For Ca (fcc), the question was which pressure would bring the mean nearest-neighbour distance to 3.7345 Å, within 0.0060 Å. Runs with PBEsol in the unnamed code were made to settle it. Runs could be carried out only at 0, 0.5, 1 and 2 GPa, so the search was restricted to these settings.

The first run, at 0 GPa, gave 3.8567 Å. The result so far was too high. Since pressure usually brings the atoms closer together, the next run used 1 GPa, which gave 3.7913 Å.

Treating the last two results as lying on a straight line gave an estimate of about 1.87 GPa, so the next run was made at 2 GPa, yielding 3.7351 Å. With the result inside the tolerance around the target of 3.7345 Å, the search finished after three runs.